# Finding the share of Pb replaced by Si at which ZnPbCl6 (single layer) reaches a target effective electron mass

The question is at what share of Pb replaced by Si the effective electron mass of ZnPbCl6 (single layer) equals 1.820 mₑ, give or take 0.010 mₑ. Each run is an r2SCAN calculation in VASP. Keep in mind that runs are restricted to 0, 33.3, 66.7 and 100 %.

The search begins at 0 %, with a result of 1.793 mₑ. We started at the end of the range, and the result came out too low. That leaves settings on one side only. Next is 33.3 %, which gives 1.826 mₑ. That is within the tolerance, so the search stops here. An interpolation between the runs suggests that 1.820 mₑ is hit exactly at about 27.2 %.